Using LDA (VWN) in FLEUR, I calculate the minimum direct gap of 12 crystals that contain zinc one at a time until one reaches 0.909 eV within 0.100 eV. The geometries come from a prior relaxation carried out with PBE. The table below lists the mean atomic mass of each candidate, which is already known.

```
candidate          mean atomic mass (u)
ZnBe3O4 (Amm2)                     19.6
CdZnS2 (P3m1)                      60.5
ZnPbS2 (P3m1)                      84.2
ZnCd3Se2S2 (P3m1)                  78.1
ZnCdSeS (Pmm2)                     72.2
MgZnGa4O8 (F-43m)                  35.5
Zn5CdS6 (P3m1)                     52.6
Zn5SnS6 (P3m1)                     53.2
Y2ZnO4 (R3m)                       43.9
ZnBeS2 (I-42d)                     34.6
ZnAlTlO4 (R3m)                     51.5
MgZn5S6 (P3m1)                     45.3
```

Earlier results for crystals that contain zinc show that those with a higher mean atomic mass mostly have a smaller value of minimum direct gap. I use this to choose the next candidate.

The search begins with Zn5CdS6. Its minimum direct gap is 1.296 eV. Too high, so I move to a higher mean atomic mass and pick Zn5SnS6 (53.2 u). The result is 0.899 eV. That matches the target of 0.909 eV within the tolerance, and I stop after two runs.